# Biaxial strain in the (0001) plane as a means of setting the minimum direct gap of CdAs2O6 (P-31m)

This study seeks the biaxial strain in the (0001) plane that brings the minimum direct gap of CdAs2O6 (P-31m) to 3.425 eV, within 0.030 eV, by means of LAK calculations with VASP. The geometries used here were obtained from an earlier relaxation with PBEsol. Calculations could be carried out only at -1.5, -0.75, 0, +0.75 and +1.5 %.

The first run, at +0.75 %, gives 3.229 eV. The first value is below the target, and a single point cannot show the trend. A run at 0 % therefore follows, giving 3.425 eV. With this result inside the tolerance, the search is complete after two runs in total.